**Picking one of the films with (0001) faces to match a work function**

Which of these 14 films with (0001) faces reaches a work function of 4.60 eV, to within 0.07 eV? Candidates were calculated one by one, PBEsol in VASP 6.6.1.

The mean nearest-neighbour distance of each candidate is known from earlier calculations:

```
candidate        crystal structure                     film  mean nearest-neighbour distance (Å)
MgTl2(0001)                      –   7 Å, Tl at the surface                                 2.96
TaMo4(0001)                   R-3m                    4.6 Å                                 2.45
ScCd3(0001)                      –  10 Å, Cd at the surface                                 3.00
VGaSb(0001)                 P3_112                    4.6 Å                                 2.51
Ni(0001)                       hcp                   10.0 Å                                 2.43
Fe2Co3(0001)                     –  10 Å, Fe at the surface                                 2.44
In2Ag9Sn(0001)                   –   7 Å, In at the surface                                 2.92
Ti3In(0001)               P6_3/mmc                    9.5 Å                                 2.78
Sc2Zn3Cd3(0001)                  –  10 Å, Zn at the surface                                 2.81
EuMg2Bi2(0001)               P-3m1                   15.3 Å                                 2.96
TiNiO3(0001)                   R-3                    9.0 Å                                 1.87
CoIr2(0001)              CdI2 type                    6.4 Å                                 2.54
TaSi2(0001)                 P6_422                   10.9 Å                                 2.58
PdRu2(0001)                      –  13 Å, Pd at the surface                                 2.62
```

For films with (0001) faces, previous results show a trend: larger mean nearest-neighbour distance, mostly smaller work function. The choice of candidates follows it. First candidate: Ni(0001), with a work function of 5.23 eV. Above target, so the next candidate has a larger mean nearest-neighbour distance: PdRu2(0001) at 2.62 Å. It gives 5.12 eV. That is above target. Next is Sc2Zn3Cd3(0001), with a larger mean nearest-neighbour distance of 2.81 Å. Result: 3.91 eV. From a straight-line estimate the target should lie at a mean nearest-neighbour distance of about 2.70 Å. Next is Ti3In(0001) (2.78 Å), giving 4.33 eV. Nothing found. Going by the data collected and the rule the search follows, the window for mean nearest-neighbour distance is 2.62 Å to 2.78 Å, and no remaining candidate sits inside it. The nearest value came from Ti3In(0001): 4.33 eV.